For TaNbCN (Pmm2), which biaxial strain in the (010) plane gives a density of 11.170 g/cm³, to within 0.030 g/cm³? Calculations with PBEsol, run in the unnamed plane-wave code, will tell us. Calculations are possible at -1.2, 0, +1.2 and +2.4 %, but not at any setting in between.

A first run at 0 % yields 11.372 g/cm³. The value so far is too high. Since stretching a crystal usually lowers its density, the next setting should be +2.4 %, which gives 10.987 g/cm³. A linear estimate from the last two runs puts the target at about +1.3 %. The nearest setting we can use is +1.2 %, giving 11.177 g/cm³. The target of 11.170 g/cm³ is met within the tolerance, and the search ends here.